The aim is to find the share of Ge replaced by Si at which the formation energy of NiPd3Pt2Ge3 (Pm) comes to -0.461 eV/atom, within 0.010 eV/atom, using r2SCAN calculations in VASP. The accessible settings are limited to 0, 33.3, 66.7 and 100 %, and no intermediate values can be run.

At 66.7 %, the first run gives -0.616 eV/atom. This is too low, and one run does not show which way to go, so a second run is made at 33.3 %. It gives -0.528 eV/atom.

Using a straight line through the last two runs, the estimate is about 8 %. The nearest setting, 0 %, yields -0.456 eV/atom. That result lies within the tolerance, so the search stops here after three runs.